KCdI3 (cubic perovskite): the pressure is sought at which the minimum direct gap equals 0.810 eV within 0.020 eV. Runs use r2SCAN+rVV10 in VASP. Before these calculations, all structures had been relaxed with r2SCAN. Runs are available only at 0, 2, 4, 6 and 8 GPa.

First run, at 4 GPa: 0.917 eV. The result exceeds the target, but one point does not fix the direction. Second run at 0 GPa: 0.664 eV. From a straight line through the two latest results, the target is expected near 2.3 GPa. At 2 GPa, the nearest setting available, the result is 0.814 eV. The target is 0.810 eV, and this result is within tolerance. The search ends after three runs.

Complete run log, in sequence:

```
pressure (GPa)  minimum direct gap (eV)
4                                 0.917
0                                 0.664
2                                 0.814
```